Task: which of 14 lanthanum-doped crystals has a change in volume per atom of -7.37 %, within 0.30 %? We calculate the change in volume per atom with PBEsol in VASP, one candidate at a time. Earlier calculations give the distance to the site's neighbours of each candidate. The table lists them.

| candidate | crystal structure | defect | mean distance to neighbours (Å) |
|---|---|---|---|
| ZrHf3O8 | Amm2 | La-doped, cell of 24 atoms | 2.3978 |
| Hf3TiO8 | I-42m | La-doped, cell of 24 atoms | 2.3498 |
| BaSr3F8 | Pm-3m | La-doped, cell of 24 atoms | 2.4777 |
| Zr3HfO8 | Amm2 | La-doped, cell of 24 atoms | 2.3917 |
| Sc2AlGaO6 | R3 | La-doped, cell of 40 atoms | 2.4049 |
| RbMo3Te3 | P6_3/m | La-doped, cell of 28 atoms | 3.4492 |
| YTaBe2Si2 | P-3m1 | La-doped, cell of 24 atoms | 3.0080 |
| Ba3Si4 | P4_2/mnm | La-doped, cell of 28 atoms | 3.2085 |
| Sr2ZrHfO6 | I4/m | La-doped, cell of 30 atoms | 2.6794 |
| Na2CaOF2 | P4/mmm | La-doped, +1% biaxial strain in the (001) plane, cell of 24 atoms | 2.3550 |
| CaIn2O4 | spinel | La-doped, cell of 28 atoms | 2.2718 |
| ZrO2 | P4_2/nmc | La-doped, cell of 24 atoms | 2.3804 |
| BaSrAlGa3 | P3m1 | La-doped, cell of 24 atoms | 3.3813 |
| Y2O3 | R-3c | La-doped, cell of 30 atoms | 2.4140 |

Which candidate comes next? For lanthanum-doped crystals, earlier results help. A larger distance to the site's neighbours there mostly means a smaller change in volume per atom.

The first candidate is La-doped Zr3HfO8. The calculation gives 5.00 %. The result is too high. Next comes a crystal with a larger distance to the site's neighbours. We take La-doped RbMo3Te3 (3.4492 Å) and get -7.50 %. So this crystal is the one we wanted. We stop.